At what share of Sn replaced by Pb is the mean nearest-neighbour distance of SnTe (rock salt) equal to 3.243 Å, within 0.004 Å? r2SCAN+rVV10 calculations in the unnamed code give the answer. The available settings are 0, 25, 50, 75 and 100 %, and no others can be run.

The search starts at 75 %, with a result of 3.226 Å. Too low. One point gives no direction, so the next run is at 50 %, with 3.207 Å. A straight line through the last two runs reaches the target at about 97 %. The nearest available setting is 100 %, which gives 3.245 Å. That result is close enough to 3.243 Å. The search stops after three runs.